Sheets that contain molybdenum screened for a target in-plane Young's modulus

Which of 12 sheets that contain molybdenum has an in-plane Young's modulus of 106.2 N/m, within 3.0 N/m? To answer this, the in-plane Young's modulus was calculated for one candidate at a time with PBEsol in the unnamed code. From earlier calculations, the mean nearest-neighbour distance is already known for every candidate. These values are collected below.

| candidate | mean nearest-neighbour distance (Å) |
|---|---|
| Mo4Te4Se3S | 2.541 |
| WMoTe3S | 2.549 |
| NbMoTe4 | 2.726 |
| ReMoTe4 | 2.680 |
| MoTeSe | 2.575 |
| Mo4Te4SeS3 | 2.514 |
| ZrW2MoSe8 | 2.539 |
| Mo2Te2SeS | 2.521 |
| MoTeS | 2.486 |
| MoO2 | 2.021 |
| WMoS4 | 2.393 |
| ZrMoP2Cl2 | 2.456 |

For sheets that contain molybdenum, earlier results indicate that the in-plane Young's modulus is mostly lower where the mean nearest-neighbour distance is larger. This relation was used to choose candidates. First in line is Mo4Te4Se3S, yielding 102.7 N/m. Since the value falls short, a candidate with a smaller mean nearest-neighbour distance comes next. That is Mo2Te2SeS (2.521 Å), which gives 105.1 N/m. The search thus ends with this crystal, which meets the target within the tolerance.